Search for MgAlInO4 (R3m): at what strain along [0001] under uniaxial stress is the density equal to 4.821 g/cm³, within 0.005 g/cm³? Each run is a PBEsol calculation in VASP 6.6.1. Runs are available only at -2.4, -1.2, 0, +1.2 and +2.4 %.

The search starts at 0 %. The result is 4.873 g/cm³. So far the value is too high. The search moves to +1.2 % because stretching a crystal usually lowers its density. Result: 4.849 g/cm³. A straight line through the last two runs reaches the target at about +2.6 %. The nearest setting available is +2.4 %. It gives 4.824 g/cm³. This is within the tolerance. The search ends.